The search is for one of 12 crystals that contain oxygen with a bulk modulus of 34.2 GPa, give or take 3.0 GPa. Each candidate is calculated in turn with MACE-MPA-0 in MACE. The formation energy of every candidate is known from previous calculations. Here they are:

```
candidate           formation energy (eV/atom)
BaSrZr2O6 (Fm-3m)                      -3.3641
Sr2GaAgO4 (P4/mmm)                     -2.1081
Sr2TiRuO6 (P4/mbm)                     -2.6134
Ca2ScTaO6 (Pmm2)                       -3.2304
MgZn4CdO6 (P3m1)                       -1.6785
Ce2LuYO6 (Pm)                          -3.5576
ZrHfSi2O8 (I-4m2)                      -3.3226
Ba2CaNb3O9 (Cmmm)                      -2.8736
LuScO3 (R3)                            -3.7495
ScNbO4 (Cmmm)                          -3.1367
SrCaAg4O4 (C2)                         -1.2651
TlBO3 (R-3c)                           -1.7052
```

The choice is guided by a pattern seen earlier in crystals that contain oxygen. Those whose formation energy is higher mostly have a lower bulk modulus.

LuScO3 goes first, and its bulk modulus comes out at 162.8 GPa. The value lies above the target. A crystal with a higher formation energy should help, so SrCaAg4O4 (-1.2651 eV/atom) is next, giving 34.1 GPa. So this is the crystal we set out to find, and it took two runs to get there.